Pressure and the density of PbF4 (I4/mmm)

We seek the pressure for which the calculated density of PbF4 (I4/mmm) equals 7.231 g/cm³ within 0.070 g/cm³. All runs use MACE-MPA-0+D3(BJ) in MACE. Calculations are available only at the following settings: 0, 2, 4 and 8 GPa.

At 0 GPa, the starting point, the result is 5.837 g/cm³.

The current value is too low, and pressure raises the density. Accordingly, 4 GPa is chosen next. It gives 6.859 g/cm³.

The change was in the right direction but too small. Going on to 8 GPa gives 7.255 g/cm³.

The target is reached within the tolerance after three runs, and the search ends here.

By interpolation between the runs, the exact target of 7.231 g/cm³ would lie at about 7.76 GPa.